### Volume per atom of ZnGa2O4 (spinel) as a function of share of Ga replaced by Sc

This search seeks the share of Ga replaced by Sc at which the volume per atom of ZnGa2O4 (spinel) equals 11.04 Å³ within 0.08 Å³, computed with r2SCAN+D3(BJ) in the unnamed code. Calculations are available only at 0, 25, 50, 75 and 100 %.

A first calculation at 75 % yields 11.38 Å³.

Too high, but the trend is not yet known. A second run at 50 % yields 11.00 Å³.

The result lies within tolerance, so the search stops after two runs.

By interpolation, the value 11.04 Å³ itself corresponds to about 52.6 %.